Calculations with r2SCAN in the unnamed code determine at which strain along [110] under uniaxial stress the maximum zone-centre phonon frequency without LO shift of SiO2 (I-42d) comes to 1133.8 cm⁻¹ within 0.6 cm⁻¹. The available settings are limited to 0, +1, +2 and +3 %.

A first run at 0 % gives a value of 1130.5 cm⁻¹. Since the first run starts from the edge of the range and gives too low a value, the search can only move one way. The run with +2 % follows and gives 1138.2 cm⁻¹. A straight line through the last two runs reaches the target at about +0.9 %. The nearest available setting is +1 %, which gives 1134.1 cm⁻¹. The result meets the target of 1133.8 cm⁻¹ within the tolerance, so the search stops after three runs.